Calculations with r2SCAN in the unnamed code are run on 12 crystals that contain arsenic, one after the other, until one has a shear modulus of 27.7 GPa within 4.0 GPa.

The table below lists the mean nearest-neighbour distance of each candidate from earlier calculations.

| candidate | mean nearest-neighbour distance (Å) |
|---|---|
| In4AsP3 (P-43m) | 2.5726 |
| Al5AsP3N (Imm2) | 2.2601 |
| B4SbAsP2 (Cm) | 2.0057 |
| Ga2In2AsP3 (Cmm2) | 2.4405 |
| Al6Sb3As2P (P3m1) | 2.5123 |
| GaIn5SbAs5 (P3m1) | 2.6193 |
| Li5MoAs2N (P4/mmm) | 2.2248 |
| AlGaInAs3 (Cm) | 2.4813 |
| B6AsN5 (Cm) | 1.6060 |
| Li5HfAs2N (P4/mmm) | 2.2403 |
| Ga3AlAs4 (P-4m2) | 2.4541 |
| MoSiAs (P4/nmm) | 2.5595 |

Earlier results for crystals that contain arsenic show that those with a larger mean nearest-neighbour distance mostly have a lower shear modulus. This guides the choice.

The search begins with Al6Sb3As2P. The calculated shear modulus is 38.0 GPa.

Too high. Next is MoSiAs, whose mean nearest-neighbour distance is larger at 2.5595 Å. The result is 91.3 GPa.

The result for MoSiAs moved away from the target, against the rule of thumb. The mean nearest-neighbour distance is not all that counts. The search continues. To bring the value down, a crystal with a larger mean nearest-neighbour distance is chosen. This is GaIn5SbAs5 (2.6193 Å), which gives 27.2 GPa.

That is within the tolerance, so this crystal is the one sought. The search took three runs.